**Finding the strain along [010] under uniaxial stress that gives TiWO5 (Pmm2) a chosen density**

Let's find the strain along [010] under uniaxial stress at which the density of TiWO5 (Pmm2) hits 5.658 g/cm³, within 0.005 g/cm³. We use UPET with PET-OMAD-S for each run. The settings we can run are -1.6, -0.8, 0, +0.8 and +1.6 %, and those are the only ones available to us.

At 0 %, our first calculation comes out at 5.680 g/cm³. Here the physics tells us where to go: stretching a crystal usually lowers its density. Our value is too high, so we step to +1.6 % and get 5.633 g/cm³. A straight line through the last two runs reaches the target at about +0.75 %. The nearest setting we can use is +0.8 %, and it gives 5.658 g/cm³. That is within the tolerance of the target, so the search ends here.